Aim of this series: pick out, from 12 crystals that contain gallium, a crystal with an effective electron mass of 0.31 mₑ within 0.02 mₑ, calculating one candidate at a time with LDA in CP2K. Before these runs, the structures had been relaxed using r2SCAN.

For each candidate the band gap had been calculated before. The table gives these values.

```
candidate    structure  band gap (eV)
Sc3Al3Ga2N8         Pm           2.76
ScGaIn2N4         C2/m           0.81
ScGaO3              Cm           2.74
AlGaIn2N4           Pm           0.69
Al2Ga2SbAs3       Pmm2           0.35
Sc5GaN6          P-6m2           0.91
GaBO3             R-3c           4.07
ScAl4Ga3N8          Cm           3.09
Al2Ga2As3P       P-4m2           1.07
Al2Ga4As3P3       P3m1           0.67
GaInF6             R-3           4.29
Al5GaN6           P31m           3.88
```

Among crystals that contain gallium, a larger band gap had mostly gone with a larger effective electron mass in earlier results. The search was steered by this. Run 1 was on Al2Ga2As3P. The effective electron mass came to 0.09 mₑ. Below target, so the search went to Sc3Al3Ga2N8, whose band gap of 2.76 eV is larger. Result: 0.31 mₑ. That matched the target of 0.31 mₑ within the tolerance, and the search among crystals stopped here.